Among 13 sheets that contain nickel, we seek one whose net spin moment per atom is 0.198 μB, to within 0.030 μB. Runs in VASP with rev-vdW-DF2 give the net spin moment per atom candidate by candidate.

Earlier calculations supply the mean nearest-neighbour distances listed here for all candidates.

| candidate | form | mean nearest-neighbour distance (Å) |
|---|---|---|
| TiNiBr2O2 | single layer | 2.144 |
| NiSnCl2O2 | 2 layers | 2.185 |
| MnNiSe2 | single layer | 2.357 |
| NiCl2O8 | 2 layers | 1.512 |
| MnNiI2Cl2 | 2 layers | 2.561 |
| MnNi2Cl6 | 2 layers | 2.404 |
| TiNiCl6 | 2 layers | 2.354 |
| CoNiI4 | 2 layers | 2.657 |
| Fe2NiSe3 | single layer | 2.288 |
| FeNiCl4 | 2 layers | 2.407 |
| NiPO3 | single layer | 1.678 |
| FeNi2Br6 | single layer | 2.545 |
| CoNiBr4 | 2 layers | 2.537 |

The choice follows a trend seen in earlier results for sheets that contain nickel. Those with a larger mean nearest-neighbour distance mostly have a larger net spin moment per atom. The first calculation treats MnNi2Cl6 and yields 1.000 μB. The value is too high. Next comes NiPO3, with a smaller mean nearest-neighbour distance of 1.678 Å, and it gives 0.400 μB. The result exceeds the target. We move to a smaller mean nearest-neighbour distance and pick NiCl2O8 (1.512 Å), which gives 0.182 μB. The result matches the target of 0.198 μB within the tolerance. This is the crystal the search looks for.